For AlIn2AsP2 (P3m1), we look for the biaxial strain in the (0001) plane giving a mean nearest-neighbour distance of 2.461 Å, accepting results within 0.003 Å. The calculations use PBE in GPAW. Runs are possible at -3, -1.5, 0, +1.5 and +3 % and at no other setting.

At -1.5 %, the initial run yields 2.476 Å.

Because stretching a crystal usually moves its atoms apart and the current value is too high, the workflow selects -3 % as the next setting. It returns 2.461 Å. With this value inside the tolerance, the workflow finishes.